One at a time, 8 crystals that contain lead are calculated with PBEsol in FLEUR until one gives a band gap of 1.78 eV within 0.07 eV. Prior to these calculations, the geometries were relaxed using PBE.

The table below lists the known mean atomic mass of every candidate.

```
candidate     structure  mean atomic mass (u)
SnPbSe2          P4/mmm                120.96
PbTe           P6_3/mmc                167.40
ZnPbTeSe           P3m1                119.79
FePbO2           P4/mmm                 73.76
GaPb4            I4/mmm                179.70
GeSnPb4          P4/mmm                170.02
Sr2MgNb2PbO9      P-3m1                 49.10
HfAl2PbO6         P-3m1                 53.56
```

Guided by earlier results for crystals that contain lead, in which a higher mean atomic mass mostly accompanies a smaller band gap, the search picks candidates accordingly. First in line is SnPbSe2, with a band gap of 0.00 eV. A lower mean atomic mass is needed, and Sr2MgNb2PbO9 (49.10 u) is calculated next, returning 2.86 eV. Next comes FePbO2, whose mean atomic mass of 73.76 u is closest to the linear estimate of 76.24 u. Its result is 0.00 eV. Linear estimation from the latest pair suggests a mean atomic mass near 58.41 u, so HfAl2PbO6 (53.56 u) is next, yielding 1.23 eV. Combining the completed calculations with the search criterion places the mean atomic mass of the sought crystal between 49.10 u and 53.56 u. None of the untested candidates lies within this window. Among the crystals computed so far, HfAl2PbO6 came closest, with 1.23 eV.